For Ga5As2P3 (R3m), find the strain along [1-100] under uniaxial stress that gives a band gap of 0.462 eV, to within 0.010 eV. You compute each setting with vdW-DF2 in SIESTA 5.4.2. A separate PBE relaxation fixed the crystal structures before this step. You can run the calculation only at -4.5, -3, -1.5 and 0 %.

The search begins at 0 %, which gives 0.681 eV. The first value is too high, and the setting behind it already lies at the edge of the range. The remaining candidates all lie on one side, and -3 % comes next. It yields 0.614 eV. That step helps but falls short, so you go on to -4.5 %, which yields 0.461 eV. That meets the target within the tolerance. The search ends here, after three runs.